Looking through crystals of space group R-3m that contain germanium for a target value of elastic constant C13

Target: an elastic constant C13 of 35.06 GPa, within 3.00 GPa, for one of 11 crystals of space group R-3m that contain germanium. Calculations are done one at a time with LDA in CP2K. Each candidate already has a calculated formation energy. These are:

```
candidate,formation energy (eV/atom)
La2GeI2,-1.5033
CaGe2,-0.5288
CoNiGe4,-0.1492
Ge2SeS,-0.2743
GeBi2Te2Se2,-0.0215
La2GeBr2,-1.6992
ZnGeTe2,-0.1152
ZnGeSe2,-0.3106
GeBi2I2,-0.3243
GeBi2Se4,-0.0783
ZnGeN2,-0.1332
```

For crystals of space group R-3m that contain germanium, earlier results link a higher formation energy with a higher elastic constant C13 in most cases. Candidates are picked with this in mind.

1. Starting with CoNiGe4, the elastic constant C13 comes out at 101.05 GPa.
2. The result is above target. Next comes La2GeBr2, whose formation energy is lower at -1.6992 eV/atom, and it gives 15.65 GPa.
3. Linear estimate: target at a formation energy near -1.3469 eV/atom. Of the remaining candidates, La2GeI2 at -1.5033 eV/atom comes closest. Result: 12.93 GPa.
4. For La2GeI2 the value went the wrong way. The formation energy alone does not decide the outcome. To bring the value up, CaGe2 is chosen (formation energy -0.5288 eV/atom, higher). Result: 33.00 GPa.

Close enough to 35.06 GPa, so this crystal is the answer. Stopped after four runs.